Selecting one of the films with (11-20) faces by surface energy

The aim was to find, among 11 films with (11-20) faces, one whose surface energy is 1.1 J/m² to within 0.1 J/m². I used r2SCAN in the unnamed code and calculated one candidate at a time. The table below lists the mean nearest-neighbour distance of each candidate, taken from earlier calculations.

| candidate | crystal structure | film | mean nearest-neighbour distance (Å) |
|---|---|---|---|
| Al3SbAs2(11-20) | P3m1 | 10.3 Å | 2.47 |
| RuMo(11-20) | WC type | 5.5 Å | 2.57 |
| Al2SbP(11-20) | P3m1 | 10.2 Å | 2.42 |
| Hf2AlN(11-20) | P6_3/mmc | 7.9 Å | 2.30 |
| HgZnTe2(11-20) | R3m | 8.9 Å | 2.66 |
| MgCdSe2(11-20) | R3m | 4.3 Å | 2.52 |
| ScInN2(11-20) | P3m1 | 8.9 Å | 2.07 |
| CdS(11-20) | wurtzite | 12.6 Å | 2.50 |
| ZnTe(11-20) | P6_422 | 5.0 Å | 2.57 |
| GaSb(11-20) | wurtzite | 10.7 Å | 2.63 |
| La2O3(11-20) | P-3m1 | 9.8 Å | 2.34 |

I relied on a trend seen in earlier results for films with (11-20) faces: where the mean nearest-neighbour distance is larger, the surface energy mostly falls. The first candidate is GaSb(11-20), and its surface energy comes out as 0.5 J/m². That is too low, so I turned next to a crystal with a smaller mean nearest-neighbour distance: CdS(11-20), whose mean nearest-neighbour distance is 2.50 Å. It gives 0.4 J/m². The rule of thumb failed for CdS(11-20), whose result moved away from the target. The mean nearest-neighbour distance is not the only factor, so I went on with the search. Since the result is too low, the next candidate has a smaller mean nearest-neighbour distance. I chose La2O3(11-20) (2.34 Å), which gives 1.1 J/m². This crystal is the one I was looking for.